# A search over pressure for a given mean nearest-neighbour distance in Zn6WO8 (Fm-3m)

The question is at which pressure the mean nearest-neighbour distance of Zn6WO8 (Fm-3m) reaches 2.068 Å, to within 0.001 Å. We answer it by calculation with LDA in Quantum ESPRESSO. It is worth stating the constraint explicitly: the only settings available for runs are 0, 2, 4, 6 and 8 GPa.

We begin at 2 GPa and obtain 2.063 Å. The value so far is too low. Since pressure usually brings the atoms closer together, the next setting should lie on the side this indicates, and so we take 0 GPa, which gives 2.068 Å. This result is within the tolerance, so the search is finished.